**The electron affinity of Si (diamond) as a function of thickness of a hydrogen-capped film with (111) faces, and where it hits the target**

At which thickness of a hydrogen-capped film with (111) faces does the electron affinity of Si (diamond) reach 3.884 eV, within 0.020 eV? We answer this with PW91 calculations in VASP 6.6.1. We can only run the calculations at 6.3, 9.4, 12.6 and 15.7 Å.

First setting: 6.3 Å. Result: 3.550 eV. The value from the first run, made at the extreme setting, is too low. With only one direction left, we take 9.4 Å next. The result is 3.742 eV.

The value moved toward the target without reaching it, so we continue to 15.7 Å and get 3.882 eV. That is within the tolerance, and the search ends after three runs.

Below is the full list of runs, kept in the order in which they were done.

\begin{tabular}{lr}
\hline
thickness (Å) & electron affinity (eV) \\
\hline
6.3 & 3.550 \\
9.4 & 3.742 \\
15.7 & 3.882 \\
\hline
\end{tabular}